Which of 9 crystals of space group P-3m1 has a band gap of 1.13 eV, to within 0.08 eV? Candidates are calculated one after another with PBE in the unnamed plane-wave code. The formation energy of each candidate is known from earlier calculations and is listed below.

| candidate | formation energy (eV/atom) |
|---|---|
| Mg2PbSe2S | -1.016 |
| Cs2CoNiCl6 | -1.249 |
| NiPtSn2 | -0.427 |
| AlGaCu2O4 | -1.663 |
| Li5Al4 | -0.199 |
| Sr2MgNb2PbO9 | -2.637 |
| Ba2SrTi3O9 | -3.104 |
| AlNi3 | -0.158 |
| Zr2GeO6 | -2.515 |

For crystals of space group P-3m1, previous results show a tendency for the band gap to be smaller where the formation energy is higher. This is used to guide the search.

For the first candidate, Zr2GeO6, the calculation yields 2.04 eV.

With the value too high, AlGaCu2O4 is chosen next for its higher formation energy of -1.663 eV/atom. The calculation returns 1.21 eV.

The target is reached for AlGaCu2O4, at 1.21 eV, after two runs in total.